The aim was to find the pressure that brings the change in volume per atom of TiCr3Mo4N8 (P3m1) to −2.09 %, within 0.08 %. The calculations used MACE-MPA-0 in MACE. The calculations are limited to 2, 4, 6 and 8 GPa.

The first run, at 6 GPa, gave −1.60 %.

Since one run alone gives no direction and the value was too high, a second run followed at 8 GPa. It yielded −2.09 %. This lies within the tolerance of the target value. No further runs are needed.